The aim is to find the share of W replaced by Mo that gives YTaW4 (F-43m) a Young's modulus of 153.34 GPa, to within 3.00 GPa. Runs with MACE-MPA-0 in MACE settle the question. Runs are available only at the following settings: 0, 25, 50, 75 and 100 %.

The search starts at 0 %, which gives 193.71 GPa. A first run at the edge of the range gave too high a value. There is nothing further out to try, so the search moves inward to 25 %, which yields 179.16 GPa.

A linear estimate based on the last two runs suggests 69 %. Since 75 % is the nearest setting available, that is where the next run goes. It gives 152.06 GPa. This result is close enough to the target of 153.34 GPa, and the search stops after three runs.

Each run described above appears in the table below, in the order in which it was carried out.

| share replaced (%) | Young's modulus (GPa) |
|---|---|
| 0 | 193.71 |
| 25 | 179.16 |
| 75 | 152.06 |